At which number of layers does the ionisation energy of SnSe2 (CdI2 type) come to 6.298 eV, within 0.008 eV? r2SCAN+D3(BJ) calculations in VASP 6.6.1 were used to find out. All calculations used structures previously relaxed at the PBE+D3(BJ) level. Runs were restricted to 1, 2, 3 and 5 layers.

The starting point was 3 layers. The result was 6.224 eV. The result fell short of the target, and a single run did not show which way to go. A second run at 2 layers gave 6.264 eV. The result moved toward the target without reaching it. The search continued to 1 layer, which gave 6.294 eV. That value lay within the tolerance, and the search was closed.

The runs described above are listed below in the order in which they were carried out.

```
layers	ionisation energy (eV)
3	6.224
2	6.264
1	6.294
```